## Searching among crystals of space group R3m that contain sulfur for a given band gap

In this exercise, the band gap of 10 crystals of space group R3m that contain sulfur is calculated candidate by candidate with GLLB-SC in GPAW, until one is found at 3.70 eV within 0.10 eV. Before these calculations, the structures were relaxed with a different method, PBEsol. For all candidates, the mean atomic mass is known in advance. The values are as follows.

```
candidate  mean atomic mass (u)
MgHgS2                    72.25
Zn4CdSeS4                 58.11
ZnBeS2                    34.63
CdZnS2                    60.48
GeS                       52.34
MgCdS2                    50.21
MgZnS2                    38.45
BeCdSeS                   58.11
ZnPbSeS                   95.90
ZnSnSeS                   73.78
```

Earlier results for crystals of space group R3m that contain sulfur show that those with a higher mean atomic mass mostly have a smaller band gap. This guides the choice of the next candidate. The first calculation, for ZnSnSeS, yields a band gap of 1.18 eV. This is too low, so a crystal with a lower mean atomic mass is taken next: MgZnS2, with a mean atomic mass of 38.45 u. It gives 4.25 eV. Assuming a straight-line relation between the last two results, we arrive at a mean atomic mass of about 44.78 u. Taking MgCdS2, at 50.21 u the nearest remaining, we find 3.63 eV. The value is within the tolerance of the target, and this crystal is the one sought.